Finding the biaxial strain in the (111) plane that gives ZnCuRh4O8 (F-43m) a target density

Which biaxial strain in the (111) plane brings the density of ZnCuRh4O8 (F-43m) to 7.09 g/cm³, give or take 0.01 g/cm³? The answer comes from PBE calculations in Quantum ESPRESSO 7.5. At present, the runs are limited to -3.6, -2.4, -1.2 and 0 %.

The search opens with a run at -1.2 %, which gives 7.02 g/cm³. The value so far is too low. Since stretching a crystal usually lowers its density, the next run uses -2.4 %, which gives 7.09 g/cm³. With the target of 7.09 g/cm³ met within the tolerance, the search ends.